For Si4SnC5 (I-4m2), the biaxial strain in the (001) plane was sought at which the calculated strain normal to the plane equals 0.5 % within 0.1 %. All runs used PBE in VASP. At -1.5, -0.75, +0.75 and +1.5 %, and at no other setting, runs could be performed.

A value of -1.1 % is obtained in the first run, at +1.5 %.

So far the result is too low, and a crystal that is stretched in a plane usually gets thinner across it. The search therefore moves to -0.75 %, where the value is 0.5 %. The result meets the target of 0.5 % within the tolerance, which ends the search.